At which strain along [100] under uniaxial stress does the volume per atom of Sr3AlAs3 (Cmce) reach 28.40 Å³, within 0.03 Å³? This is answered with r2SCAN calculations in VASP 6.6.1. The accessible settings are limited to -4.5, -3, -1.5 and 0 %, and no intermediate values can be run.

A first run at 0 % yields 28.85 Å³.

At this stage the value is too high. Given that stretching a crystal usually gives it more volume, -3 % is the setting to try next, and it gives 28.40 Å³.

Here the result falls within the tolerance, which concludes the search.